## Adjustment of the density of H3C4S2NO (P-1) by variation of the pressure

The density of H3C4S2NO (P-1) is to be brought to 1.95 g/cm³, within 0.02 g/cm³, by choice of the pressure. Runs at several settings are calculated with r2SCAN+D3(BJ) in the unnamed code. Runs may be carried out at 0, 1.5, 3 and 6 GPa, and at no other settings.

At 0 GPa, a value of 1.80 g/cm³ is found in the first run. Because pressure raises the density, a value that is too low indicates on which side the next setting should lie. The setting 3 GPa was taken and yielded 2.07 g/cm³. The last two runs are joined by a straight line, which meets the target at about 1.7 GPa. The nearest setting, 1.5 GPa, gives 1.96 g/cm³. With this, the target of 1.95 g/cm³ is met within the tolerance, and the search is ended.